There are 8 crystals that contain lead to choose from, and the one wanted has an elastic constant C12 of 17.2 GPa, to within 2.0 GPa. Its elastic constant C12 is found by calculations with PBEsol in the unnamed plane-wave code, done for one candidate after another. From previous calculations, the formation energy is known for all of the candidates. These values are collected in the table.

```
candidate	formation energy (eV/atom)
CdPbSeS (P4/mmm)	-0.444
RbPb2AsBr2 (P-6m2)	-0.849
MgPb2Br6 (P-31m)	-1.174
Ba2Ti3PbO9 (P-3m1)	-2.937
PbSb2O6 (R3)	-1.190
GePb4Te5 (R-3m)	-0.305
Ba3Hf2PbO9 (P4/mmm)	-2.866
Sn3PbS4 (Pm-3m)	-0.478
```

Among crystals that contain lead, the elastic constant C12 has mostly been found to decrease as the formation energy becomes higher in earlier results, so this helped decide which candidate to try next.

1. The first candidate is MgPb2Br6, and its elastic constant C12 comes out as 24.8 GPa.
2. The value is too high. The next choice is therefore RbPb2AsBr2, which has a higher formation energy of −0.849 eV/atom, and its result is 23.3 GPa.
3. This is too high, so the next candidate has a higher formation energy: Sn3PbS4, with −0.478 eV/atom. It gives 17.3 GPa.

This matches the target of 17.2 GPa within the tolerance, so the search among the crystals ends here.